# Finding the share of O replaced by N that gives HfO2 (rutile) the wanted maximum gap near the Fermi level

At which share of O replaced by N does the maximum gap near the Fermi level of HfO2 (rutile) reach 2.634 eV, within 0.100 eV? I ran PBE calculations in SIESTA to find out. These runs start from structures that PBEsol had already relaxed. The settings we could run are 0, 6.25, 12.5 and 25 %. Nothing in between was computed.

First run at 25 %: 1.862 eV. First run: an extreme setting, and the value is too low. There is nothing further out in that direction, so the search moves the other way. 6.25 % gives 2.704 eV. Close enough to the target of 2.634 eV. Done after two runs. For exactly 2.634 eV, interpolation between the runs gives roughly 7.81 %.